### Mean nearest-neighbour distance across crystals that contain hafnium: locating a target value

The search covers 14 crystals that contain hafnium, looking for a mean nearest-neighbour distance of 2.04 Å with a tolerance of 0.03 Å. Each candidate is calculated separately with PET-OMat-S in UPET. For all candidates, the mean atomic mass is available beforehand:

```
candidate	structure	mean atomic mass (u)
HfTiN	Cmmm	80
Hf2ZnC	P6_3/mmc	109
HfInFeCo	F-43m	102
HfIrSi2	Pmn2_1	107
Hf2TiMoO8	P-4m2	52
HfMoN2O2	C2/m	56
Zr2Hf3O10	R-3m	59
Hf3Cr3CN5	P3m1	64
BaHfV2O7	Imma	48
HfNiPd2Si4	Pm	70
Hf2SiC	Pmmn	99
HfAlCu2	P4mm	83
HfTaC2	P4/mmm	96
HfSi3Ge2N8	Pm	37
```

The choice is guided by earlier results for crystals that contain hafnium: in these, a higher mean atomic mass mostly comes with a larger mean nearest-neighbour distance.

The search opens with Zr2Hf3O10, at 2.20 Å.

This is too high, so a crystal with a lower mean atomic mass is next: BaHfV2O7, with 48 u. It gives 2.03 Å.

This is the crystal sought, and the search ends.